Screening films with (100) faces for a target ionisation energy

Among 12 films with (100) faces, a crystal with an ionisation energy of 5.9 eV, within 0.1 eV, is sought. The candidates are calculated individually with PBEsol in VASP 6.6.1.

Previous calculations give the following band gaps for the candidates.

| candidate | crystal structure | film | band gap (eV) |
|---|---|---|---|
| PbBr2(100) | rutile | 7.0 Å | 2.9 |
| AlB2N3(100) | I-4m2 | 6.8 Å | 1.4 |
| In3AsP2(100) | I-4m2 | 8.4 Å | 1.1 |
| Al2InSbAs2(100) | Imm2 | 4.2 Å | 1.4 |
| BeO(100) | P4_2/mnm | 11.5 Å | 5.9 |
| Li3SbO4(100) | I4/mmm | 10.4 Å | 1.7 |
| TaNbO5(100) | Pmn2_1 | 7.7 Å | 2.4 |
| PbHBrO(100) | Pnma | 7.3 Å | 2.8 |
| ZrSe2(100) | Pca2_1 | 13.3 Å | 0.8 |
| MgZn3O4(100) | Imm2 | 8.6 Å | 1.2 |
| Zn2AgBO4(100) | I-42m | 9.5 Å | 0.7 |
| AlGaO3(100) | C2/m | 11.8 Å | 3.2 |

For films with (100) faces, previous results indicate that the ionisation energy is mostly higher where the band gap is larger. The choice of candidates is guided accordingly.

For the first candidate, AlB2N3(100), the ionisation energy comes out as 5.4 eV. The last value being too low, TaNbO5(100) follows, with a larger band gap of 2.4 eV. It returns 6.5 eV. On a linear estimate from the last two results, a band gap of roughly 1.9 eV is required. The nearest remaining candidate is Li3SbO4(100), at 1.7 eV, which yields 5.8 eV. Li3SbO4(100) meets the target with 5.8 eV, after three runs.